# Tuning the lattice parameter a of CuPd (CsCl type) by pressure

At which pressure does the lattice parameter a of CuPd (CsCl type) reach 2.937 Å, within 0.004 Å? Calculations with PBEsol in the unnamed plane-wave code answer this. The available settings are limited to 0, 5, 10 and 20 GPa.

At 0 GPa, the first result is 2.961 Å.

So far the value was too high. The next setting, 5 GPa, lies on the side indicated by the fact that pressure usually shortens the lattice parameters. Its result was 2.937 Å. This meets the target of 2.937 Å within the tolerance, and the search stops after two runs.